# Finding the biaxial strain in its plane that gives InS (single layer) a target film height

Using SIESTA at the PBE+D3 level, we search for the biaxial strain in its plane that brings the film height of InS (single layer) to 5.125 Å within 0.005 Å. We considered exclusively the values 0, +0.8, +1.6 and +2.4 %.

Initially, at 0 %, the value is 5.226 Å. Here the first setting, taken from one end of the range, gave too high a result. Consequently, the search moves to +1.6 %, which gives 5.159 Å. Next comes +2.4 %, the setting closest to the linear estimate of about +2.41 %. It gives 5.126 Å. Reaching 5.126 Å at +2.4 %, the calculation meets the target.